### Tuning the mean nearest-neighbour distance of Si3Ge4Sn3 (Cm) by share of Si replaced by C

The question is which share of Si replaced by C brings the mean nearest-neighbour distance of Si3Ge4Sn3 (Cm) to 2.245 Å, within 0.020 Å. It is answered with MACE-MPA-0 in MACE 0.3.16. The data set covers 0, 33.3, 66.7 and 100 % and no other settings.

The search begins at 0 %, with a result of 2.505 Å. At the end setting of the first run, the value was too high. So the search can only move one way. 33.3 % comes next, with a result of 2.359 Å.

By a straight line through the last two points, the target lies at about 59 %. Nearest setting: 66.7 %. Result: 2.236 Å. This matches the target of 2.245 Å within the tolerance. The search stops after three runs.